# Finding the biaxial strain in the (10-10) plane that gives Si5Ge7 (P3m1) the wanted in-plane stress

At which biaxial strain in the (10-10) plane does the in-plane stress of Si5Ge7 (P3m1) reach −5.2 GPa, within 0.5 GPa? I ran PET-OMAD-S calculations in UPET to find out. Calculations were possible at -3, -1.5, +1.5 and +3 %, and at no other settings.

Run 1 at +3 % comes out at 4.3 GPa. The value so far is too high. Since more stretching needs more tensile stress, the next run goes to +1.5 %, which gives 2.3 GPa.

The last two runs, joined by a straight line, hit the target at roughly −4.1 %. −3 % is the nearest setting I can use, and it gives −5.1 GPa. Done. At −3 % the result is −5.1 GPa, within range of −5.2 GPa, after three runs.

All runs described above are collected in the table below, in run order.

```
strain (%)  in-plane stress (GPa)
3                             4.3
1.5                           2.3
−3                           −5.1
```